Calculations with PET-MAD-S 1.6 in UPET serve to locate the pressure at which Si2GeO6 (C222) reaches a density of 3.15 g/cm³, within 0.01 g/cm³. Only the settings 0, 3, 6 and 12 GPa were available for the runs.

A first run is made at 0 GPa and gives 2.86 g/cm³.

It is known that pressure raises the density. With the current value too low, this points to 3 GPa, and the result there is 2.93 g/cm³.

Drawing a straight line through the last two results puts the target at about 12.4 GPa. Of the available settings, 12 GPa is nearest, and it gives 3.14 g/cm³.

This is within the tolerance, and the search ends after three runs.

The complete set of runs, in the order in which they were made, is given in the table below.

| pressure (GPa) | density (g/cm³) |
|---|---|
| 0 | 2.86 |
| 3 | 2.93 |
| 12 | 3.14 |